At what share of S replaced by O does the longitudinal speed of sound of CaS (rock salt) reach 7.46 km/s, within 0.07 km/s? Calculations with PBEsol in Quantum ESPRESSO 7.5 answer this. The available settings are 0, 25, 50, 75 and 100 %. No others can be computed.

At 100 %, the result is 8.05 km/s. The result is too high, and the first run sat at the edge of the range. So only one direction is left. Running 75 % gives 7.50 km/s. The target is 7.46 km/s, and this result lies within the tolerance. We stop here.